**Minimum direct gap of crystals that contain germanium: search for a set value**

Of 13 crystals that contain germanium, one with a minimum direct gap of 0.7 eV, within 0.1 eV, is sought. Each candidate is calculated in turn with PBE in GPAW.

The mean nearest-neighbour distance of each candidate is known from earlier calculations:

| candidate | mean nearest-neighbour distance (Å) |
|---|---|
| Si3GeO8 (P3) | 1.642 |
| TiGeO4 (Pnc2) | 1.890 |
| ZrGeO3 (cubic perovskite) | 2.230 |
| ZrNiGe (half-Heusler) | 2.550 |
| SiGeO4 (P6_3mc) | 1.645 |
| SiGe3O8 (Immm) | 1.852 |
| Si2GeSnO8 (P2/m) | 1.844 |
| Si5GeSn2 (Pm) | 2.427 |
| Zr2HfGeO8 (P-42m) | 1.978 |
| SiGe (Pmc2_1) | 2.404 |
| ZrHfGe2O8 (I-4m2) | 1.837 |
| Ge3TeS2 (P-3m1) | 2.778 |
| HfGePb2N4 (Cm) | 2.030 |

Earlier results for crystals that contain germanium show that those with a larger mean nearest-neighbour distance mostly have a smaller minimum direct gap. This guides the choice among the candidates.

For SiGe3O8, the first candidate, the minimum direct gap is 1.8 eV.

Since the last result is too high, the next candidate has a larger mean nearest-neighbour distance: HfGePb2N4, at 2.030 Å, giving 2.4 eV.

Against the rule of thumb, HfGePb2N4 moved the result away from the target. Mean nearest-neighbour distance alone does not decide, and the search goes on. Since the last result is too high, the next candidate has a larger mean nearest-neighbour distance: Si5GeSn2, at 2.427 Å, giving 0.4 eV.

Linear estimate from the last two results: mean nearest-neighbour distance about 2.367 Å. Closest remaining candidate: SiGe, at 2.404 Å. Result: 0.7 eV.

The target is 0.7 eV, and this crystal meets it. Total: four runs.